The Young's modulus of crystals that contain strontium and the search for a target value

The question is which of 11 crystals that contain strontium reaches a Young's modulus of 132.39 GPa, with a tolerance of 8.00 GPa. PBEsol calculations in the unnamed code test one candidate at a time.

From earlier calculations, the mean nearest-neighbour distance of every candidate is already known.

| candidate | structure | mean nearest-neighbour distance (Å) |
|---|---|---|
| SrCuN | P6_3/mmc | 2.348 |
| Sr2MgS3 | P-3m1 | 2.822 |
| SrMg2InGe | I4mm | 2.870 |
| SrVP2 | I4/mmm | 2.608 |
| Ba2SrCaLi4Bi4 | C2/m | 3.034 |
| Sr2NiCuP2 | P-6m2 | 2.566 |
| Sr2HfSiO6 | Fm-3m | 2.015 |
| BaSrHfSnO6 | P4_2/mmc | 2.222 |
| BaSrSbCl | P4/mmm | 3.265 |
| BaSrHfPbO6 | P4_2/mmc | 2.244 |
| SrBiClO2 | Cmcm | 2.456 |

Within crystals that contain strontium, mean nearest-neighbour distance and Young's modulus mostly move in opposite directions in earlier results, with a larger mean nearest-neighbour distance giving a lower Young's modulus. This guides which candidate comes next. Calculated first, Sr2NiCuP2 gives a Young's modulus of 120.23 GPa. The value falls short, so the next candidate has a smaller mean nearest-neighbour distance: SrBiClO2 (2.456 Å), giving 44.04 GPa. Contrary to the rule of thumb, SrBiClO2 lands further from the target. Mean nearest-neighbour distance alone does not decide the outcome, and the search continues. Since the value is too low, Sr2HfSiO6 follows, with its smaller mean nearest-neighbour distance of 2.015 Å. The result is 299.90 GPa. A straight line through the last two results puts the target at a mean nearest-neighbour distance of about 2.304 Å. Of those left, SrCuN comes nearest (2.348 Å), and it gives 128.68 GPa. This crystal is the one that was looked for, so the search ends here.